Task: find which of 9 crystals of three elements has a band gap of 1.782 eV, within 0.090 eV. Band gap calculated one candidate at a time with LDA in GPAW. Relaxation was done separately, with PBEsol.

Mean atomic mass is available for every candidate:

| candidate | mean atomic mass (u) |
|---|---|
| SrCu2O2 (I4_1/amd) | 49.34 |
| Fe2PdPt (P3m1) | 103.30 |
| ZrTiSi2 (Pmn2_1) | 48.82 |
| MnAlGe (P4/nmm) | 51.52 |
| TaNb3Sb4 (C2) | 118.34 |
| ScInO3 (R3m) | 41.55 |
| InBO3 (R-3c) | 34.73 |
| Sr5As3H (P6_3/mcm) | 73.76 |
| CsMnSb (P4/nmm) | 103.20 |

Among crystals of three elements, those with a higher mean atomic mass have mostly had a smaller band gap in earlier results, so the search uses mean atomic mass as a guide.

First candidate: TaNb3Sb4. Band gap: 0.000 eV. Below target, so lower mean atomic mass next: Sr5As3H, mean atomic mass 73.76 u, gives 0.567 eV. To bring the result up, ScInO3 is calculated next, with a lower mean atomic mass of 41.55 u. It gives 2.225 eV. Estimate by straight line: mean atomic mass ≈ 50.16 u. Next SrCu2O2 (49.34 u): 1.812 eV. This is the crystal sought. Search closed.